Which of 13 crystals that contain indium has a density of 8.378 g/cm³, within 0.200 g/cm³? The density is calculated with PBE in VASP, one candidate at a time. Known for all candidates is the mean atomic mass, listed here:

<table>
<tr><th>candidate</th><th>mean atomic mass (u)</th></tr>
<tr><td>Al2GaIn2Sb5 (Cm)</td><td>96.21</td></tr>
<tr><td>TbInAu2 (Heusler)</td><td>166.92</td></tr>
<tr><td>GaInP2 (P3m1)</td><td>61.62</td></tr>
<tr><td>Al3Ga2InSb6 (P31m)</td><td>88.81</td></tr>
<tr><td>In2CdTe4 (I-4)</td><td>121.78</td></tr>
<tr><td>InAgSn2 (C2/m)</td><td>115.03</td></tr>
<tr><td>In3Cd2Ag3 (P-6m2)</td><td>111.61</td></tr>
<tr><td>ScGaInAs3 (I4mm)</td><td>75.71</td></tr>
<tr><td>Cs4VInP4 (I222)</td><td>82.13</td></tr>
<tr><td>InCu2 (Amm2)</td><td>80.64</td></tr>
<tr><td>InBAs2 (P-4m2)</td><td>68.87</td></tr>
<tr><td>Li2InPb (Cmcm)</td><td>83.97</td></tr>
<tr><td>ScAlInN3 (Cm)</td><td>38.13</td></tr>
</table>

Within crystals that contain indium, mean atomic mass and density mostly rise together in earlier results, with a higher mean atomic mass giving a higher density. This guides which candidate comes next.

1. The search starts with TbInAu2, which gives 12.699 g/cm³.
2. That lies above the target. Choosing a lower mean atomic mass leads to In3Cd2Ag3, at 111.61 u, which gives 8.474 g/cm³.

It is therefore the crystal that was sought, and no further candidates need checking.